Finding a crystal with a wanted density among crystals that contain aluminium

We want to find, among 11 crystals that contain aluminium, one with a density of 3.04 g/cm³ give or take 0.30 g/cm³. Each candidate is calculated in turn using VASP 6.6.1 with SOGGA.

Each candidate's mean atomic mass is available from the outset and is listed below.

```
candidate          mean atomic mass (u)
Zr6AlSnC2 (Fm-3m)                 71.71
AlWSe2S2 (Cmmm)                   72.15
AlWS4 (Cmmm)                      56.51
YAlO3 (R-3c)                      32.78
Al3GaIn2N6 (P3m1)                 38.70
NbAl6Mo (P4/mmm)                  43.84
MnAl2Re3 (Amm2)                  111.26
AlGaCo2 (Heusler)                 53.64
Hf3AlN2 (Immm)                    98.41
AlSiP3 (Pnma)                     29.60
MnAlRe (I4mm)                     89.38
```

Among crystals that contain aluminium, a higher mean atomic mass has mostly gone with a higher density in earlier results, and the search uses this to choose candidates.

1. First up is AlGaCo2. The calculation gives a density of 7.91 g/cm³.
2. The result is above the target. Next is AlSiP3, whose mean atomic mass is lower at 29.60 u, and it comes out at 2.85 g/cm³.

The result lies within the tolerance, which makes this crystal the answer.